## Selecting from crystals that contain zirconium by formation energy

This search asks which of 13 crystals that contain zirconium reaches a formation energy of -3.3739 eV/atom, within 0.1000 eV/atom. The formation energy is computed for a single candidate at each step, with SCAN in VASP 6.6.1.

We already have the mean atomic mass for all candidates, as listed below.

```
candidate	structure	mean atomic mass (u)
Zr2Hf3N5	R-3m	79
SrZrAl2O6	I-42m	33
ZrAlNi2	P6_3/mmc	59
ZrHfSiGeO8	I-4m2	42
Zr2Hf2O	P4/mmm	111
ZrAl2PbO6	P4/mmm	45
ZrPbSeO2	P4/mmm	82
BaZrAl2O6	P4/mmm	38
SrZrAl2O6	P4/mmm	33
ZrWGe	P3m1	116
ZrN	NiAs type	53
ZrWN	P3m1	96
Ba2ZrSnO6	Fm-3m	58
```

Among crystals that contain zirconium, a higher mean atomic mass has mostly gone with a higher formation energy in earlier results, which helps us decide what to try. The search begins with ZrHfSiGeO8, which gives -3.1725 eV/atom. We need to come down, so we try a lower mean atomic mass: BaZrAl2O6 at 38 u, which gives -3.2641 eV/atom. Since the result is above the target, we pick a crystal with a lower mean atomic mass, namely SrZrAl2O6 (I-42m) (33 u). It gives -3.4016 eV/atom. This is close enough, so the search ends with this crystal after three runs.